# Finding the pressure that gives FeSi (P2_13) a desired mean nearest-neighbour distance

At which pressure does the mean nearest-neighbour distance of FeSi (P2_13) come to 2.286 Å, within 0.001 Å? We settle this by calculations with PBE in GPAW. Calculations are available only at the following settings: 0, 2, 4, 6 and 8 GPa.

A first calculation at 2 GPa yields 2.281 Å. The value so far is too low. Since pressure usually brings the atoms closer together, the next setting to try is 0 GPa, which gives 2.286 Å. This is within the tolerance, so the search ends here after two runs.